Calculations with PBE+D3(BJ) in GPAW 26.7.0 were used to determine the biaxial strain in the (0001) plane at which ZrSnSe4 (P-3m1) attains an in-plane stress of −3.215 GPa, within 0.300 GPa. Within this study, runs can be made at -2.4, -1.2, +1.2 and +2.4 % and at no other setting.

The first run, at +2.4 %, gives 2.748 GPa.

At this stage the result was too high. It is known that more stretching needs more tensile stress, so +1.2 % was chosen next, giving 1.452 GPa.

Linear estimation from the last two results places the target near −3.1 %, so we ran −2.4 %, which yields −3.258 GPa.

Since this result is within the tolerance, no further runs were needed. In total, the search took three runs.